For Sn3PbTe4 (Pm-3m) I look for the pressure that brings the volume per atom to 29.3 Å³, give or take 0.2 Å³, using r2SCAN in GPAW 26.7.0. Runs are possible at 0, 1.5, 3 and 6 GPa only, so I have to work with those points.

At 0 GPa the first run gives 32.8 Å³. The value so far is too high. Since pressure lowers the volume per atom, I moved to 3 GPa, which gives 30.8 Å³. The linear estimate from the last two runs is about 5.3 GPa. Nearest setting available: 6 GPa. Result: 29.4 Å³. This is close enough to 29.3 Å³, and the search ends.